# Finding the pressure that gives CaSe (rock salt) the wanted density

We want the pressure at which CaSe (rock salt) has a density of 3.91 g/cm³, to within 0.01 g/cm³. To find it we run PBEsol in Quantum ESPRESSO 7.5 at several settings. Runs are possible only at 0, 1, 2 and 4 GPa.

At 4 GPa the result is 4.18 g/cm³. The current result is too high. It helps to recall that pressure raises the density. Following that, we moved to 2 GPa, with a result of 4.06 g/cm³. A straight line through the last two runs reaches the target at about −0.5 GPa. The nearest setting we can use is 0 GPa, and it gives 3.91 g/cm³. That is within the tolerance, so the search ends here.